### Adjusting the pressure to obtain a chosen elastic constant C44 for AlPt (P2_13)

At which pressure does the elastic constant C44 of AlPt (P2_13) come to 77 GPa, within 1 GPa? This is determined here by calculations with PBEsol, carried out in VASP. Only the settings 0, 2.5, 5 and 7.5 GPa were available for the runs.

We start at 2.5 GPa, where the calculation yields 81 GPa.

To learn which way the value moves, a second run is made at 5 GPa, since the result so far is too high. This run gives 84 GPa.

A straight line through the last two runs reaches the target at about −0.8 GPa. The nearest available setting is 0 GPa, which gives 77 GPa.

At 0 GPa, the calculation gives 77 GPa, which meets the target of 77 GPa. In total, three runs were needed.

The following table gathers every run from the preceding description, in chronological order.

\begin{tabular}{lr}
\hline
pressure (GPa) & C44 (GPa) \\
\hline
2.5 & 81 \\
5 & 84 \\
0 & 77 \\
\hline
\end{tabular}